The aim here is to find, among 12 crystals that contain arsenic, one with a maximum zone-centre phonon frequency without LO shift of 321.28 cm⁻¹ to within 10.00 cm⁻¹. Each candidate is calculated in turn using GFN1-xTB in tblite.

Below we list the mean atomic mass, which is already available for all candidates.

```
candidate          mean atomic mass (u)
Ga4InAs5 (Imm2)                      77
Al4GaAs5 (I-4)                       55
Al3AsP2 (P-4m2)                      36
Al4GaBiAs4 (R3m)                     69
Al3GaInAs5 (R3m)                     64
Al3In3AsP5 (Pmm2)                    55
Al2GaAsP2 (I-4m2)                    43
B5SbAs2P2 (I-4m2)                    39
Ga3InAs4 (P-43m)                     78
AlGa2BAs4 (P3m1)                     60
Ga5As2P3 (R3m)                       59
Al2GaAs3 (I-4m2)                     58
```

Earlier work on crystals that contain arsenic suggests a helpful rule for them: where the mean atomic mass is higher, the maximum zone-centre phonon frequency without LO shift is mostly lower. This guides the choice. Starting with Al2GaAs3, the calculation gives 352.01 cm⁻¹. The last result is too high, which points to a crystal with a higher mean atomic mass. For AlGa2BAs4, with 60 u, we get 598.30 cm⁻¹. The outcome for AlGa2BAs4 runs against the rule of thumb, so the mean atomic mass cannot be all that matters. We proceed with the remaining candidates. Since the result is above the target, the next candidate should have a higher mean atomic mass. We pick Ga3InAs4 (78 u), which gives 228.94 cm⁻¹. A linear estimate from the last two results points to a mean atomic mass near 74 u. The nearest remaining candidate is Ga4InAs5, at 77 u, which yields 243.48 cm⁻¹. That is too low, so we turn to a crystal with a lower mean atomic mass: Al4GaBiAs4, whose mean atomic mass is 69 u. It gives 319.77 cm⁻¹. That settles it: this is the crystal the search set out to find.